The aim is to determine at which thickness of a film with (001) faces the electron affinity of TiO2 (I4_1/amd) reaches 5.09 eV, within 0.01 eV. This is addressed with calculations at the LDA level in VASP 6.6.1. Calculations are available only at 7.1, 9.5, 11.8 and 14.2 Å.

At 7.1 Å, the starting point, the calculation gives 5.00 eV. A value that is too low at the very edge of the range leaves only one direction open. Accordingly, 9.5 Å is tried next, with a result of 5.09 eV. This satisfies the tolerance. The search therefore ends, having required two runs in total.